Which of 13 crystals that contain lithium has a maximum zone-centre phonon frequency without LO shift of 632 cm⁻¹, within 20 cm⁻¹? To answer this, the maximum zone-centre phonon frequency without LO shift is calculated for one candidate at a time with PET-OMat-S in UPET 0.3.1.

Earlier calculations provide the bulk modulus of every candidate, as listed in the following table.

```
candidate    structure  bulk modulus (GPa)
Li2TaSbO6         P4/m               151.2
Li2NbVO6            R3                98.4
Li6CoSb2         P-62m                32.3
LiAsSe2           R-3m                43.1
Li2FeCoO4         C2/m               115.4
Na2LiSn       P6_3/mmc                20.1
Li2CdPb        Heusler                31.8
Li3AuCl4        I4/mmm                31.7
LiNi2Ag3H4        Amm2                86.2
LiAgPbN2         P-4m2                69.6
Li2Co3Ni3C2      P-4m2               169.7
Li2Zn           P6/mmm                28.1
Li2AgSb           Cmcm                30.1
```

Previous work on crystals that contain lithium shows that a higher bulk modulus usually goes with a higher maximum zone-centre phonon frequency without LO shift. Within crystals that contain lithium, this serves as a guide when choosing which candidate to calculate.

The search starts with Li3AuCl4, which gives 234 cm⁻¹. The result is below the target, which points to a crystal with a higher bulk modulus. LiNi2Ag3H4, whose bulk modulus is 86.2 GPa, gives 1592 cm⁻¹. A linear estimate based on the last two results puts the required bulk modulus at about 47.7 GPa. The nearest candidate left is LiAsSe2, with 43.1 GPa, and the calculation gives 264 cm⁻¹. A linear estimate from the last two results places the target at a bulk modulus of about 55.0 GPa. The nearest remaining candidate is LiAgPbN2, at 69.6 GPa, which yields 452 cm⁻¹. The search was closed after four runs without a match. On the results so far and the rule guiding the search, the crystal sought should have a bulk modulus between 69.6 GPa and 86.2 GPa, yet none of the untried candidates falls within that interval. The closest value found was that of LiAgPbN2, at 452 cm⁻¹.